The target is a mean nearest-neighbour distance of 1.8589 Å for AlGa3O6 (Cm), with a tolerance of 0.0007 Å, and the setting to be varied is the biaxial strain in the (010) plane. The calculations are done with MACE-MPA-0+D3(BJ) in MACE. For this question, the available settings are -1.5, -1, -0.5 and 0 %. Runs at any setting in between cannot be made.

The search begins at 0 %, where the result is 1.8637 Å.
So far the value is too high. Since stretching a crystal usually moves its atoms apart, the next setting should lie on the side that corrects this, and -0.5 % was chosen. It gave 1.8589 Å.
The value now agrees with the target of 1.8589 Å within the tolerance, and the search is complete after two runs.